We look for a minimum direct gap of 2.341 eV, within 0.070 eV, among 14 crystals of space group Cm. Each candidate is calculated in turn with GLLB-SC in GPAW. Structural relaxation was done first, with PBEsol, and the calculations here were run on the resulting structures. Below, the candidates are listed with their known mean atomic masses.

\begin{tabular}{lr}
\hline
candidate & mean atomic mass (u) \\
\hline
Al4Sb3As & 68.52 \\
YAl2Ga2InP6 & 48.58 \\
ZnCd6S7 & 68.88 \\
Ge3TeSeS & 76.09 \\
GaAl3As4 & 56.29 \\
Ga5InN6 & 45.62 \\
CdPb4SeS4 & 114.84 \\
Cd5HgTe5S & 119.39 \\
ScGaIn2N4 & 50.04 \\
BePb4SeS4 & 104.50 \\
Pb4TeSe2S & 143.30 \\
AlGa2InS6 & 47.36 \\
GaIn3As2P2 & 78.25 \\
HfSi2GePb2N8 & 59.55 \\
\hline
\end{tabular}

The choice is guided by a trend seen earlier for crystals of space group Cm. Those with a higher mean atomic mass mostly show a smaller minimum direct gap.

1. The first candidate is GaIn3As2P2, with a minimum direct gap of 0.769 eV.
2. Since the value lies below the target, we take AlGa2InS6, whose mean atomic mass is lower at 47.36 u. Its result is 3.070 eV.
3. A linear estimate through the last two points gives a mean atomic mass of about 57.15 u. The remaining crystal closest to that is GaAl3As4, at 56.29 u. It comes out at 2.384 eV.

The result is within the tolerance. This is the crystal we were searching for.